Which pressure gives InSe (P6_3/mmc) the right change in volume per atom

The question here is at which pressure the change in volume per atom of InSe (P6_3/mmc) reaches -4.798 %, within 0.200 %. We'll answer it with PBE+D3(BJ) calculations in VASP. Keep in mind that the choices are 0.5, 1, 1.5 and 2 GPa. We can't do a run at any other setting.

First try: 1 GPa, which gives -3.351 %. We're over the target. To see which way things go, we try 0.5 GPa, and that gives -1.809 %.

The linear estimate from the last two runs puts the target at about 1.47 GPa. At 1.5 GPa, the nearest option, we get -4.710 %. That's within the tolerance of the target, so we can stop here.

All the runs we just went through are collected below, in the order they were made.

```json
[
  {"pressure (GPa)": 1, "change in volume (%)": -3.351},
  {"pressure (GPa)": 0.5, "change in volume (%)": -1.809},
  {"pressure (GPa)": 1.5, "change in volume (%)": -4.710}
]
```